Goal: a band gap of 0.88 eV (tolerance 0.03 eV) among 9 crystals that contain germanium. Method: G0W0@PBEsol in VASP, one candidate per run. Structural relaxation was done separately, with rev-vdW-DF2, before these runs.

The candidates and their known mean atomic mass are as follows.

| candidate | structure | mean atomic mass (u) |
|---|---|---|
| ScGe2SbTe5 | P3m1 | 106 |
| Ge4TeSeS2 | Pm | 70 |
| Ge2Sn2Te2SeS | Pm | 94 |
| ScGe2SbSe5 | P3m1 | 79 |
| Ge4Te2SeS | Pm | 82 |
| GeSnS2 | P2_1/m | 64 |
| ZnGeSn2O4 | Cm | 55 |
| GeS | Pnma | 52 |
| In2Ge2O5 | P-3m1 | 51 |

Earlier results for crystals that contain germanium show that those with a higher mean atomic mass mostly have a smaller band gap. I use this to guide the choice. Starting candidate: Ge2Sn2Te2SeS, result 0.54 eV. Since the value falls short of the target, I took ScGe2SbSe5, whose mean atomic mass is lower at 79 u. The result was 0.88 eV. This crystal is the one I was looking for.